Task: find the pressure that gave KI (rock salt) an elastic constant C11 of 42.40 GPa, to within 2.00 GPa. The calculations were done with PET-OMAD-S in UPET. The available settings were 0, 1, 2, 3 and 4 GPa, and no calculations were made between or beyond them.

We began at 2 GPa and obtained 52.68 GPa. Too high, but one run alone did not reveal which way to move. A run at 3 GPa followed and gave 65.00 GPa. The linear estimate from the last two runs was about 1.2 GPa. The closest setting available was 1 GPa, and it gave 41.19 GPa. This was within the tolerance of the target, and the search ended after three runs.